Which of the crystals that contain oxygen has the wanted effective electron mass

We look for a crystal among 13 crystals that contain oxygen with an effective electron mass of 0.45 mₑ. A result within 0.04 mₑ counts. Each candidate is calculated on its own with PW91 in FLEUR. The crystal structures were relaxed with PBEsol before these calculations. Below is the band gap of each candidate. These numbers are from earlier calculations.

| candidate | band gap (eV) |
|---|---|
| MgZn2CdO4 (P3m1) | 0.505 |
| Ba2TiPbO6 (P4/mmm) | 0.785 |
| NbAlO4 (P2/c) | 3.280 |
| Na2NbBiO6 (R-3) | 1.141 |
| Al2O3 (C2/m) | 4.661 |
| YAlO3 (cubic perovskite) | 2.908 |
| LuYAl2O6 (Fm-3m) | 3.018 |
| HfPbO3 (cubic perovskite) | 2.484 |
| Bi2SeCl2O (P-4m2) | 0.873 |
| Li2GaInO4 (P2/m) | 2.906 |
| ScAlO3 (R3c) | 4.745 |
| LaSc2InO6 (R3) | 3.265 |
| TiSiO4 (Cmmm) | 1.117 |

I used a trend from earlier results for crystals that contain oxygen. In these, a larger band gap mostly comes with a larger effective electron mass.

For Li2GaInO4, the first candidate, we get 0.36 mₑ. The value is too low, so the next crystal needs a larger band gap. We try LuYAl2O6 (3.018 eV) and get 0.45 mₑ. This is within the tolerance of the target. So this is the crystal we were looking for.